At which pressure does the density of VI3 (P6_3/mmc) reach 5.27 g/cm³, give or take 0.07 g/cm³? Calculations with PBEsol in the unnamed plane-wave code can answer that. Runs are possible at 0, 0.3, 0.7, 1.5 and 3 GPa, and at no other settings.

A first calculation at 0 GPa yields 4.41 g/cm³. The value so far is too low. Since pressure raises the density, the next setting to try is 0.3 GPa, which gives 4.64 g/cm³. On a straight line through the last two points, the target sits at about 1.12 GPa. The closest setting available is 1.5 GPa, with a result of 5.14 g/cm³. The value is heading toward the target but falls short, so we push on to 3 GPa, which gives 5.50 g/cm³. Neither 1.5 GPa nor 3 GPa works. These neighbouring settings give results on either side of the target of 5.27 g/cm³, but both fall outside the tolerance. The best we can do is 1.5 GPa, which gives 5.14 g/cm³, while a straight line between the two results crosses the target at about 2.04 GPa.